Find, with AM05 in VASP 6.6.1, the biaxial strain in the (010) plane that gives NaLi2Sc3N3Cl3 (Cm) a minimum direct gap of 3.50 eV within 0.01 eV. The geometries come from an earlier relaxation with PBEsol. The calculations can be run at -1.2, 0, +1.2 and +2.4 % and at no other setting.

The first run, at 0 %, gives 3.53 eV. Too high, so a probe at +2.4 % follows and gives 3.46 eV. Drawing a straight line through the last two results gives roughly +1.0 %. The closest setting, +1.2 %, yields 3.50 eV. This is within the tolerance of the target, so the search ends.